Searching crystals that contain calcium for a given Debye temperature

The question is which of 12 crystals that contain calcium has a Debye temperature of 448.3 K, within 10.0 K. I calculated the Debye temperature with PBE in GPAW 26.7.0, one candidate at a time. The table lists the mean atomic mass of each candidate, which was known beforehand:

| candidate | structure | mean atomic mass (u) |
|---|---|---|
| CaS | rock salt | 36.1 |
| CaGa2GeTe | P6_3mc | 76.0 |
| K2Ca2AsP | P4mm | 44.0 |
| CaPb3Se4 | Pm-3m | 122.2 |
| BaCaZr2O6 | Pmm2 | 45.6 |
| CaMgAsI | Pmm2 | 66.6 |
| CaHfO3 | cubic perovskite | 53.3 |
| CaTl | CsCl type | 122.2 |
| Sr2CaO3 | P-3m1 | 43.9 |
| CaGa2Se4 | I-4 | 70.8 |
| CaSnO3 | cubic perovskite | 41.4 |
| CaHg | CsCl type | 120.3 |

For crystals that contain calcium, earlier results suggest that those with a higher mean atomic mass mostly have a lower Debye temperature. That helps narrow down which candidate to try.

CaGa2GeTe comes first, at 253.3 K.

Too low. Moving to a lower mean atomic mass, the next candidate is CaS (36.1 u), which gives 450.5 K.

It's within the tolerance, so this is the one. Total: two runs.